Which biaxial strain in the (10-10) plane brings Ba2TaBiO6 (R-3) to the wanted volume per atom

You wanted to know at which biaxial strain in the (10-10) plane Ba2TaBiO6 (R-3) has a volume per atom of 15.8 Å³, to within 0.1 Å³. I ran CHGNet 0.3.0 in the chgnet package at several settings to find out. Keep in mind that the calculations can only be done at -3, -1.5, 0, +1.5 and +3 %.

At +1.5 %, the first result was 16.4 Å³. With the current value too high, and given that stretching a crystal usually gives it more volume, the sensible next step was -1.5 %. It produced 16.1 Å³. Drawing a straight line through the last two results puts the target near -4.5 %, so I went to the closest setting, -3 %, and got 15.9 Å³. With that, the target of 15.8 Å³ is met within the tolerance, and the search is done.